## Finding the shear strain between [001] and [110] that gives MgO (rock salt) a prescribed minimum direct gap

For MgO (rock salt), the minimum direct gap depends on the shear strain between [001] and [110]. The aim is to find the setting that gives 5.68 eV within a tolerance of 0.01 eV, and SCAN calculations in VASP 6.6.1 are used for this. The settings at which a calculation may be performed are restricted to 0, +1.8, +3.6 and +5.4 %.

A first run is made at 0 %, and a value of 5.75 eV is obtained.

The value from the first run, made at a limiting setting, is too high. The search is thus confined to one side, and +3.6 % is tried next, giving 5.60 eV.

From a linear estimate based on the last two results, the target should be reached near +1.7 %. The run is therefore made at +1.8 %, the closest setting available, and 5.68 eV is obtained.

This is within the tolerance, and the search is ended.

A summary of all runs is given in the following table, arranged in the order in which they were made.

| strain (%) | minimum direct gap (eV) |
|---|---|
| 0 | 5.75 |
| 3.6 | 5.60 |
| 1.8 | 5.68 |